# Tuning the band gap of Al2SeS (P-6m2) through the biaxial strain in the (0001) plane

Here the task is to find which biaxial strain in the (0001) plane gives Al2SeS (P-6m2) a band gap of 1.59 eV, within 0.01 eV, and r2SCAN+D4 calculations in VASP 6.6.1 do the work. Keep in mind, though, that runs are possible at -1.6, -0.8, 0, +0.8 and +1.6 % and nowhere in between.

We start at +1.6 %, which gives 1.57 eV. An extreme setting was tried first, and its value is too low. The search therefore moves to the remaining side, starting with 0 %, which yields 1.68 eV.

With the target bracketed by 0 % and +1.6 %, +0.8 % is the natural next setting. It gives 1.63 eV. So +0.8 % and +1.6 % sit next to each other in the list of settings, and the target, 1.59 eV, falls between their results, yet neither is close enough. The best we can do is +1.6 %, which gives 1.57 eV. Drawing a straight line between the two results, the target would be reached at about +1.33 %.